Maximum atomic spin moment of crystals that contain chromium: search for a target value

This section searches 17 crystals that contain chromium for a maximum atomic spin moment of 1.083 μB, within 0.070 μB. Calculations are done individually with Quantum ESPRESSO, using PBE.

Values of volume per atom for each candidate, from earlier calculations, are listed below.

| candidate | volume per atom (Å³) |
|---|---|
| Zr2CrN3 (I4/mmm) | 11.4 |
| CsCrP2Te7 (C2) | 40.2 |
| TiCr2Mo3N6 (P-31m) | 9.4 |
| CrSi (CsCl type) | 12.0 |
| CrO2 (P4_2nm) | 9.6 |
| CrSi2 (fluorite) | 15.3 |
| Ti2CrCN2 (P-3m1) | 9.5 |
| CrCuS2 (P-3m1) | 15.2 |
| Cr2FeS4 (spinel) | 17.3 |
| Sr2CrO4 (I4/mmm) | 13.2 |
| YCrO3 (R-3c) | 11.1 |
| Cr6GaBi (P-6m2) | 13.9 |
| NaLi2CrF6 (Fm-3m) | 13.5 |
| NbCrP (Pnma) | 13.6 |
| TaCrN2 (P4/mmm) | 10.0 |
| Ba2MnCrO6 (P4/mmm) | 12.4 |
| NaCrSeS (R3m) | 19.6 |

Among crystals that contain chromium, a larger volume per atom has mostly been found together with a larger maximum atomic spin moment in earlier results. This trend is used to select candidates. For TaCrN2, the first candidate, the calculated maximum atomic spin moment is 2.263 μB. The result exceeds the target. The next candidate has a smaller volume per atom: TiCr2Mo3N6 (9.4 Å³), which gives 1.047 μB. This is the required crystal. The search is complete after two runs.